### Tuning the volume per atom of Ta10SiGe5 (Fmm2) through the biaxial strain in the (001) plane

The question here is at which biaxial strain in the (001) plane the volume per atom of Ta10SiGe5 (Fmm2) reaches 16.630 Å³, within 0.030 Å³, and we answer it with MACE-MPA-0 calculations in MACE. Keep in mind, though, that runs are possible at -1.2, 0, +1.2 and +2.4 % and nowhere in between.

First we try 0 %. That gives 16.400 Å³. What we have so far is too low. Physics helps here: stretching a crystal usually gives it more volume. Following that, the next setting is +1.2 %, and it gives 16.631 Å³.

So we have hit the target of 16.630 Å³ within the tolerance, and it took two runs in total. For exactly 16.630 Å³, interpolation between the runs gives about +1.19 %.